We ask which of 8 crystals that contain manganese has a mean nearest-neighbour distance of 2.629 Å, within 0.030 Å. We compute the mean nearest-neighbour distance for one candidate at a time with PBE in GPAW 26.7.0. The following table gives the known mean atomic mass for all candidates.

```
candidate     structure  mean atomic mass (u)
MnCoSe     half-Heusler                    64
MnCoB              Fmmm                    42
MnTe              I-4m2                    91
MnSnTe3              R3                   111
MnZnSO             P3m1                    42
Mn2CoSnO6            R3                    38
MnSnO3              R-3                    44
HfMnP            P4/nmm                    88
```

Earlier results for crystals that contain manganese show that a higher mean atomic mass mostly goes with a larger mean nearest-neighbour distance. This trend guides the choice of candidates. We start with MnSnO3, which gives 2.081 Å. This falls short of the target. The next candidate has a higher mean atomic mass. We choose MnTe, with 91 u, which yields 2.708 Å. The last two results define a straight line. It meets the target at a mean atomic mass of roughly 85 u. We take HfMnP (88 u), the nearest candidate left, and obtain 2.481 Å. The search ends without a match. The results so far and the search rule place the wanted crystal at a mean atomic mass between 88 u and 91 u. No untried candidate has a mean atomic mass in that range. The closest result was that of MnTe, at 2.708 Å.